## Finding the strain along [010] under uniaxial stress that gives TiNbN2 (C2/m) the wanted uniaxial stress

Task: find the strain along [010] under uniaxial stress at which the uniaxial stress of TiNbN2 (C2/m) reaches −2.68 GPa, within 0.60 GPa. Calculations use PBEsol in VASP. The run grid is fixed at -1.5, -0.75, +0.75 and +1.5 %. Points between these settings cannot be run.

At +1.5 %, the first calculation gives 5.83 GPa.

The last result was too high. The next step follows because more stretching needs more tensile stress. It is +0.75 %, which gives 2.95 GPa.

A straight line through the last two runs reaches the target at about −0.72 %. The nearest available setting is −0.75 %. It gives −2.94 GPa.

The result is close enough to −2.68 GPa. The search ends here, after three runs.